For NbFePb2O6 (P4/mmm), a density of 8.04 g/cm³ is wanted, with a tolerance of 0.01 g/cm³. The biaxial strain in the (001) plane is changed from run to run, and the density is calculated each time with MACE-MPA-0 in MACE. Runs are restricted to a fixed set of settings, namely -1.6, -0.8, 0, +0.8 and +1.6 %.

At 0 %, the first run gives 8.19 g/cm³.

A value that is too high has been obtained. As stretching a crystal usually lowers its density, the next run is made at +1.6 %. This run yields 8.04 g/cm³.

The difference from the target, 8.04 g/cm³, is now within the tolerance, so the search can be ended.